## On the biaxial strain in the (0001) plane required for a chosen volume per atom in MoSeS (P6_3mc)

For MoSeS (P6_3mc), the volume per atom is to be brought to 19.716 Å³, within 0.040 Å³, by varying the biaxial strain in the (0001) plane. Calculations with PET-MAD-S 1.6+D3(BJ) in UPET 0.3.1 supply the values. Results can be obtained at -1, 0, +1 and +2 %, but not at intermediate settings.

The search begins at 0 %, which gives 19.130 Å³.

It is established that stretching a crystal usually gives it more volume. With the value so far too low, the search continues at +2 %. The result is 19.699 Å³. The target was 19.716 Å³. This result is within the tolerance, so no further run is needed.